Among 16 crystals of space group P6_3mc, a crystal is sought whose lattice parameter a lies within 0.060 Å of 4.283 Å. The lattice parameter a is obtained candidate by candidate from AM05 calculations in VASP. Each candidate's mean atomic mass, known beforehand, is given in the following table.

```
candidate  mean atomic mass (u)
TiC                          30
LuAuGe                      148
NaSnP                        58
ZrC                          52
ScAuGe                      105
NbSiC2                       36
TaSiC2                       58
TiSiC2                       25
SiC                          20
SnC                          65
LuPdGe                      118
HfC                          95
ZnS                          49
ZnTe                         96
CrRuCN                       45
RuWCN                        78
```

Among crystals of space group P6_3mc, earlier results indicate that a higher mean atomic mass mostly goes with a larger lattice parameter a. The selection of candidates is guided accordingly. The search started from RuWCN, for which the calculated lattice parameter a is 2.859 Å. Since the value falls short of the target, the next candidate was chosen with a higher mean atomic mass. This is LuAuGe, at 148 u, and the result was 4.385 Å. As the value is too high, the search moved to a lower mean atomic mass, taking LuPdGe (118 u). The outcome was 4.354 Å. Since the value exceeds the target, the next candidate was chosen with a lower mean atomic mass. This is ScAuGe, at 105 u, and the result was 4.315 Å. The result matches the target of 4.283 Å, so this is the crystal that was looked for.